### Locating the share of Zn replaced by Be at which ZnSe (zinc blende) attains a given volume per atom

The aim here is to find the share of Zn replaced by Be for which ZnSe (zinc blende) has a volume per atom of 17.168 Å³, within 0.300 Å³, using r2SCAN calculations in the unnamed plane-wave code. Runs are limited to 0, 25, 50, 75 and 100 %, and no intermediate settings are available.

At 50 %, the starting point, the result is 19.867 Å³. This is too high, and a single run does not show which way to go, so a second run is made at 25 %. It gives 21.255 Å³. A linear estimate from the last two results places the target near 99 %. We therefore run at 100 %, the closest available setting, and obtain 17.194 Å³. The result is within the tolerance of the target value, so no further runs are needed.